# Adjusting the share of Te replaced by S until CdTe (zinc blende) has the wanted mean nearest-neighbour distance

I search for the share of Te replaced by S that gives CdTe (zinc blende) a mean nearest-neighbour distance of 2.7085 Å, within 0.0100 Å. The runs use PET-OMat-S in UPET. I can run the calculations at 0, 25, 50, 75 and 100 % and at no other settings.

The first result, at 0 %, is 2.8696 Å.

The first run was made at an extreme of the available settings, and the value obtained was too high. Only the settings on one side therefore remain, and 25 % is taken next. It gives 2.7132 Å. That result is close enough to 2.7085 Å, and the search ends after two runs.